Question: what biaxial strain in the (0001) plane gives NbMnAs2 (P-3m1) a density of 7.89 g/cm³, within 0.01 g/cm³? The runs below use PBEsol as implemented in GPAW 26.7.0. Runs are available at -2, -1, 0, +1 and +2 % and at no other settings.

The first run, at -2 %, gives 7.97 g/cm³. The value so far is too high. Since stretching a crystal usually lowers its density, I moved to 0 %, which gives 7.82 g/cm³. A linear estimate from the two latest runs gives about -0.9 %. The closest setting I can use is -1 %. It gives 7.89 g/cm³. This result lies within the tolerance of the target, and I stop after three runs.

The table below lists every run described above, in the order I made them.

| strain (%) | density (g/cm³) |
|---|---|
| -2 | 7.97 |
| 0 | 7.82 |
| -1 | 7.89 |